This part of the report searches for the pressure that gives LiLaRu2O6 (P4/mmm) a density of 6.7 g/cm³, within 0.1 g/cm³, based on calculations with PBE in VASP. Only the settings 0, 5, 10 and 20 GPa were available for the runs.

The search begins at 10 GPa, where the result is 6.4 g/cm³. It is known that pressure raises the density. As the current value was too low, this pointed towards 20 GPa, and that run returned 6.7 g/cm³. This is close enough to the target of 6.7 g/cm³, so the search ended after two runs.